Among 10 crystals of space group Imm2, we look for one whose mean nearest-neighbour distance equals 2.1972 Å to within 0.0300 Å. The mean nearest-neighbour distance is calculated with PBEsol in VASP, one candidate after another.

To steer the search we use the mean atomic mass, which is already known for every candidate, as shown in the table below.

| candidate | mean atomic mass (u) |
|---|---|
| La2GaCo2As | 90.06 |
| Si9C | 26.48 |
| CuIrF8 | 40.77 |
| Al3Ga2AsP4 | 41.92 |
| Ga5P4N | 48.65 |
| BaSrPb2O6 | 73.53 |
| HfTiSiGeO8 | 37.92 |
| YSc2GaN4 | 38.07 |
| Cd3TeSeS | 95.98 |
| Fe3Ru | 67.15 |

For crystals of space group Imm2, earlier results suggest that the mean atomic mass and the mean nearest-neighbour distance tend to rise together: a higher mean atomic mass mostly comes with a larger mean nearest-neighbour distance. This helps us choose among the candidates. For the first candidate, Fe3Ru, the mean nearest-neighbour distance comes to 2.4288 Å. As the last result is too high, we pick Ga5P4N, whose mean atomic mass of 48.65 u is lower, and find 2.1978 Å. The result lies close enough to the target of 2.1972 Å, and this crystal is therefore the one sought.